## Which of the crystals that contain phosphorus has the wanted minimum direct gap

Among 13 crystals that contain phosphorus, one with a minimum direct gap of 1.940 eV, within 0.090 eV, is sought. Calculations with HSE06@PBE in GPAW 26.7.0 are run one candidate at a time. Before these calculations, the structures had been relaxed with r2SCAN. For each candidate, the known mean atomic mass is shown in the table.

| candidate | structure | mean atomic mass (u) |
|---|---|---|
| Ba2TlPCl2 | P-6m2 | 96.8 |
| InP | wurtzite | 72.9 |
| GaInAsP | Cm | 72.6 |
| Ga3AsP2O12 | C2 | 29.9 |
| AlGa2P3 | C2 | 43.2 |
| Al2InP3 | Pmm2 | 43.6 |
| AlIn3P4 | Pm | 61.9 |
| AlBP2 | P3m1 | 24.9 |
| Al2InAs2P | I-4m2 | 58.3 |
| In4BP5 | Cm | 62.5 |
| GaIn4P5 | Imm2 | 68.4 |
| HfP2S6 | Fdd2 | 48.1 |
| Na4ZnAsP | R3m | 37.6 |

We choose candidates using a trend in earlier results for crystals that contain phosphorus. In these, the minimum direct gap is mostly smaller when the mean atomic mass is higher.

1. InP is the first candidate. It gives 1.311 eV.
2. Since the value is too low, we move to a lower mean atomic mass. The candidate is AlIn3P4 (61.9 u), which gives 1.897 eV.

AlIn3P4 gives 1.897 eV and meets the target. The search took two runs.